Among 12 crystals of space group P-3m1 that contain aluminium, we look for one with a bulk modulus of 49 GPa, to within 5 GPa. Candidates are calculated one after another with PBEsol in the unnamed code.

From earlier calculations, the candidates have the following mean nearest-neighbour distances:

```
candidate    mean nearest-neighbour distance (Å)
Ti3Ta3Al2C4                                 2.24
CaAl2Ga2                                    2.68
Al3Ni2Rh                                    2.50
Zr4Al2CN                                    2.44
TiAlWC                                      2.27
AlGaAg2O4                                   1.99
AlCu2Ag                                     2.58
LaAl2BiO6                                   1.96
AlCu2Pt                                     2.57
TiAl5                                       2.80
Y3Mg2Al                                     3.17
AlIn2Sb3                                    2.92
```

Among crystals of space group P-3m1 that contain aluminium, a larger mean nearest-neighbour distance mostly goes with a lower bulk modulus, as earlier results show. The search uses this to pick candidates.

First comes Ti3Ta3Al2C4, whose bulk modulus is 198 GPa. Above the target: the next choice is Y3Mg2Al, with a larger mean nearest-neighbour distance of 3.17 Å, giving 52 GPa. Its value matches the target of 49 GPa within the tolerance, so this is the crystal we were looking for.